At which biaxial strain in the (0001) plane does the density of Co3NiSi8 (R-3m) reach 5.13 g/cm³, within 0.01 g/cm³? We answer this with PBEsol calculations in VASP 6.6.1. Only the settings -3, -2, -1 and 0 % are available for runs.

The search begins at -2 %, with a result of 5.19 g/cm³. The value so far is too high. Since stretching a crystal usually lowers its density, the search moves to 0 %, which gives 5.07 g/cm³. The last two runs, joined by a straight line, point to roughly -1.0 %. At -1 %, the nearest available setting, the result is 5.13 g/cm³. With the result inside the tolerance around the target of 5.13 g/cm³, the search finishes after three runs.